## Which biaxial strain in the (0001) plane gives Sc2Ta2Al3 (P6/mmm) the wanted volume per atom

For Sc2Ta2Al3 (P6/mmm), the biaxial strain in the (0001) plane that gives a volume per atom of 17.534 Å³, within 0.030 Å³, is sought here with PBEsol in VASP. The accessible settings are limited to -1, -0.5, 0, +0.5 and +1 %, and no intermediate values can be run.

A first run at 0 % yields 17.804 Å³.

At this stage the value is too high. Given that stretching a crystal usually gives it more volume, −1 % is the setting to try next, and it gives 17.528 Å³. The search is complete, since this value is within the tolerance.